Which pressure gives CdS (zinc blende) a lattice parameter a of 5.72 Å? A deviation of up to 0.01 Å is accepted. The lattice parameter a is calculated with PBEsol in VASP. The available settings are 0, 2, 4, 6 and 8 GPa. No others can be computed.

Start at 0 GPa. This gives 5.83 Å. Current value: too high. Because pressure usually shortens the lattice parameters, we move to 2 GPa. Result: 5.77 Å.

Assuming a straight line through the last two runs, the target falls at about 3.7 GPa. The nearest setting, 4 GPa, gives 5.72 Å. This is within the tolerance. The search ends.